Using PET-MAD-S 1.6 in UPET 0.3.1, we calculate the lattice parameter a of Al2O3 (R-3c) at several settings of the pressure, looking for the one that gives 4.7345 Å within 0.0040 Å. Runs are available at 0, 5, 10 and 15 GPa and at no other settings.

The first run, at 15 GPa, gives 4.6799 Å. The result is too low, and pressure usually shortens the lattice parameters. Following that, we choose 5 GPa for the next run and obtain 4.7338 Å. We are now close enough to the target of 4.7345 Å, and the search is complete after two runs.